**Which of the crystals that contain aluminium has the wanted density**

Which of 11 crystals that contain aluminium gives a density of 5.4 g/cm³? We accept results within 0.1 g/cm³. Calculations use PET-MAD-S 1.6+D3(BJ) in UPET 0.3.1, one candidate at a time.

For all candidates, the mean atomic mass is known in advance:

| candidate | structure | mean atomic mass (u) |
|---|---|---|
| AlInP2 | P3m1 | 50.94 |
| AlGaIn4Sb2As4 | C2 | 91.60 |
| AlB2Sb3 | I-4m2 | 68.98 |
| Al4TeSe2S | P3m1 | 53.19 |
| Al5GaAs6 | P3m1 | 54.51 |
| AlPSe2S2 | P-4 | 46.67 |
| AlB7P8 | P-6m2 | 21.90 |
| Al2Ga5As5P2 | R3m | 59.94 |
| Al4SbAs3 | P-43m | 56.81 |
| AlP | zinc blende | 28.98 |
| GaAlAs2 | Pmc2_1 | 61.64 |

In earlier results for crystals that contain aluminium, candidates whose mean atomic mass is higher mostly have a density that is higher. We rely on this when choosing.

First up is AlP, with a density of 2.4 g/cm³. Too low. We move to a higher mean atomic mass and try AlGaIn4Sb2As4 (91.60 u). The result is 5.4 g/cm³. We have our crystal. AlGaIn4Sb2As4 yields 5.4 g/cm³, within range of 5.4 g/cm³, after two runs.